## Search over pressure for a target minimum direct gap in GaAlN2 (P4/mmm)

Goal: a minimum direct gap of 3.79 eV (within 0.04 eV) for GaAlN2 (P4/mmm), reached by changing the pressure. Calculations were done with G0W0@PBEsol in VASP. We did not relax the structures again. They had been relaxed earlier with PBEsol. Runs were only possible at 0, 5, 10 and 20 GPa.

A first run was made at 0 GPa and gave 3.57 eV.

After the first run at the end of the range gave too low a value, the only settings left were on one side of it. We ran 10 GPa next. The result was 4.00 eV.

From a linear estimate through the last two runs, the target lay at about 5.1 GPa. We ran the nearest available setting, 5 GPa, and got 3.79 eV.

This was close enough to 3.79 eV, which ended the search after three runs.